Using PBE in Quantum ESPRESSO 7.5, I searched for the strain along [001] under uniaxial stress at which V3Mn (Cmmm) has a Fermi velocity of 3.653 ×10⁵ m/s, within 0.006 ×10⁵ m/s. Settings other than -1.2, 0, +1.2 and +2.4 % could not be run, so only those values are covered.

Starting at 0 %, the result is 3.697 ×10⁵ m/s. To see which way to go from a value that is too high, a second run at -1.2 % is needed. It gives 3.712 ×10⁵ m/s.

That step went the wrong way, so the next run is at +1.2 %, on the other side. It gives 3.652 ×10⁵ m/s. With that, the target is met within tolerance and no further runs are needed.

Below is each run mentioned above, listed in the order it was made.

| strain (%) | mean Fermi velocity (×10⁵ m/s) |
|---|---|
| 0 | 3.697 |
| -1.2 | 3.712 |
| 1.2 | 3.652 |